### Search for the strain along [100] under uniaxial stress that gives HfTi2WO8 (Cmmm) a target mean nearest-neighbour distance

The question is at which strain along [100] under uniaxial stress the mean nearest-neighbour distance of HfTi2WO8 (Cmmm) reaches 1.9693 Å, within 0.0009 Å. Calculations with r2SCAN in the unnamed plane-wave code answer it. The set of accessible settings is limited to -3, -2, -1 and 0 %.

The first run is made at 0 %. It gives 1.9819 Å. Status: the value is too high. Known relation: stretching a crystal usually moves its atoms apart. Next setting: -1 %. Result: 1.9758 Å.

A linear estimate from the last two runs gives about -2.1 %. The closest setting available is -2 %. The run there gives 1.9696 Å. The target of 1.9693 Å is met within the tolerance. The search stops here.